The question addressed here is what biaxial strain in the (001) plane gives Li2O (antifluorite) a minimum direct gap of 9.26 eV, within 0.02 eV. It is answered by a sequence of GLLB-SC calculations in GPAW. Relaxation of the crystal structures had been carried out beforehand with PBEsol. Calculations are available only at the following settings: -3, -2, -1 and 0 %.

The search begins at -3 %, where the result is 9.61 eV. At the extreme setting used first, the value was too high. This leaves only the settings on one side to be tried. The run at -2 % gives 9.50 eV. Linear estimation from the two latest results suggests a setting of about +0.2 %. The nearest one available, 0 %, returns 9.26 eV. With this result inside the tolerance, the search is complete after three runs.